You wanted to know at which biaxial strain in the (0001) plane GaIn2P3 (P3m1) has a minimum direct gap of 0.875 eV, to within 0.010 eV. I ran r2SCAN in GPAW at several settings to find out. The crystal structures were relaxed with PBE before these calculations. Only -1, 0, +1 and +2 % are available as settings for these runs.

Starting at 0 %, the calculation gave 0.808 eV. It came out too low. To find out which way to go, I ran +2 % as well and got 0.671 eV.

From a linear estimate through the last two runs, the target should be at about -1.0 %. At -1 %, the nearest available setting, the result was 0.869 eV. This lands close enough to the target of 0.875 eV, and the search ended after three runs.

For reference, here are all of these runs in a table, in the order they were done.

```json
[
  {"strain (%)": 0, "minimum direct gap (eV)": 0.808},
  {"strain (%)": 2, "minimum direct gap (eV)": 0.671},
  {"strain (%)": -1, "minimum direct gap (eV)": 0.869}
]
```